Screening crystals that contain rubidium by minimum direct gap

We search 9 crystals that contain rubidium for a minimum direct gap of 2.221 eV, with a tolerance of 0.070 eV. Candidates are calculated one by one using PBEsol in VASP. These calculations start from structures relaxed with PBE. The mean atomic mass needs no new calculation. Its values for all candidates are:

```json
[
  {"candidate": "Rb5CuSe3", "structure": "P-62m", "mean atomic mass (u)": 81},
  {"candidate": "RbCuTe", "structure": "P4/nmm", "mean atomic mass (u)": 92},
  {"candidate": "RbLi2H3", "structure": "P-3m1", "mean atomic mass (u)": 17},
  {"candidate": "RbAg3O2", "structure": "P-3m1", "mean atomic mass (u)": 74},
  {"candidate": "Rb4PdPtF12", "structure": "R-3m", "mean atomic mass (u)": 48},
  {"candidate": "Cs2RbSn3I9", "structure": "P-3m1", "mean atomic mass (u)": 123},
  {"candidate": "Cs2RbPb3I9", "structure": "P-3m1", "mean atomic mass (u)": 141},
  {"candidate": "Rb2KScH6", "structure": "Fm-3m", "mean atomic mass (u)": 26},
  {"candidate": "Cs2RbGe3I9", "structure": "P-3m1", "mean atomic mass (u)": 114}
]
```

Among crystals that contain rubidium, a higher mean atomic mass has mostly gone with a smaller minimum direct gap in earlier results. The search uses this to choose candidates.

The search begins with Cs2RbPb3I9, which gives 1.403 eV. The result falls short of the target. We pick a crystal with a lower mean atomic mass, RbCuTe at 92 u, and obtain 0.525 eV. Against expectation, RbCuTe moved the result away from the target. The mean atomic mass alone does not decide, and the search continues. We need a higher value and therefore a lower mean atomic mass. The next candidate, RbLi2H3 (17 u), yields 2.230 eV. The result matches the target of 2.221 eV, so this is the crystal sought. The search ends after three runs.